Target: a mean nearest-neighbour distance of 2.3846 Å (tolerance 0.0010 Å) for Si7Sn (P-43m), adjusted through the biaxial strain in the (001) plane. Method: LDA, SIESTA. Within this data set, the setting takes the values -1, -0.5, 0, +0.5 and +1 % only.

Starting at 0 %, the calculation gives 2.3865 Å.

It is known that stretching a crystal usually moves its atoms apart. As the value so far is too high, the next run used -1 % and yielded 2.3768 Å.

Since the results at -1 % and 0 % bracket the target, -0.5 % was chosen next. It gives 2.3817 Å.

The search ends without a setting within the tolerance. The target of 2.3846 Å falls between the results at -0.5 % and 0 %, which are neighbours. Of these, 0 % comes closest with 2.3865 Å. A linear estimate puts the target at about -0.20 %.